# Finding a target electron affinity among films with (11-20) faces that contain oxygen

The task: find, among 11 films with (11-20) faces that contain oxygen, a crystal whose electron affinity is 3.357 eV, within 0.090 eV. Each candidate gets its own PBE calculation in Quantum ESPRESSO 7.5.

The next table collects the mean nearest-neighbour distance for each candidate, as found in earlier calculations.

```
candidate         crystal structure                    film  mean nearest-neighbour distance (Å)
Cs2O(11-20)                    R-3m                   6.4 Å                                2.641
Zn3CdO4(11-20)                 P3m1                   5.0 Å                                1.949
NaNbO2(11-20)              P6_3/mmc                   7.4 Å                                2.103
LaAuO2(11-20)                  R-3m                   5.8 Å                                2.088
NaYO2(11-20)                   R-3m                   3.4 Å                                2.118
LaInCu2O4(11-20)                  –  8 Å, In at the surface                                1.935
LaAgO2(11-20)                  R-3m                   7.7 Å                                2.110
LiTaO3(11-20)                   R3c                   7.8 Å                                1.913
LaGaO3(11-20)                  R-3c                   8.4 Å                                2.039
LaCuSO(11-20)                 P-6m2                   8.0 Å                                2.196
Mg3ZnO4(11-20)                 R-3m                   6.0 Å                                2.008
```

For films with (11-20) faces that contain oxygen, earlier results link a larger mean nearest-neighbour distance to a smaller electron affinity in most cases. We let this steer the search.

The first candidate is LaInCu2O4(11-20). It gives 3.746 eV.

Since the value lies above the target, we move to a larger mean nearest-neighbour distance and take Mg3ZnO4(11-20), at 2.008 Å. It yields 3.394 eV.

With this crystal the search is complete after two runs, since it is the one we are looking for.